The lattice parameter b of CdHg4Te3Se2 (C2/m) should reach 4.15 Å, within 0.01 Å. The pressure needed for this is found from PET-MAD-S 1.6 calculations in UPET 0.3.1. Calculations are available only at the following settings: 0, 1.5, 3 and 6 GPa.

A first run is made at 3 GPa. It gives 4.13 Å. The result is too low, and because pressure usually shortens the lattice parameters, the next setting is 1.5 GPa. It yields 4.15 Å. The value falls inside the tolerance around the target, 4.15 Å, and the search ends.